**Finding the strain along [0001] under uniaxial stress that gives Zn3AlInO6 (R3m) the wanted mean nearest-neighbour distance**

Task: find the strain along [0001] under uniaxial stress at which the mean nearest-neighbour distance of Zn3AlInO6 (R3m) reaches 1.9560 Å, within 0.0010 Å. Each trial is an r2SCAN calculation in the unnamed code. For this exercise, the available settings are limited to -1, 0, +1 and +2 %.

The search begins at 0 %, which gives 1.9501 Å. So far the result is too low, and it is known that stretching a crystal usually moves its atoms apart. The search therefore continues with +2 % and obtains 1.9627 Å. Drawing a straight line through the last two results gives an estimate of about +0.9 %. We run at +1 %, the nearest available setting, and get 1.9564 Å. Since this is within the tolerance, no further runs are needed. In total the search took three runs.